We seek the biaxial strain in the (010) plane at which AlPO4 (P2_1) has an in-plane stress of 0.8 GPa, to within 0.2 GPa, and we use MACE-MPA-0 in MACE to find it. Our calculations admit no settings other than -3, -1.5, +1.5 and +3 %.

We begin at −3 % and obtain −1.7 GPa. So far the value is too low. Given that more stretching needs more tensile stress, the search turns to −1.5 %, where the calculation yields −0.8 GPa. A linear estimate from the last two runs places the target near +1.2 %. We run at +1.5 %, the closest available setting, and obtain 0.9 GPa. With 0.9 GPa at +1.5 %, we reach the target. The search takes three runs in all.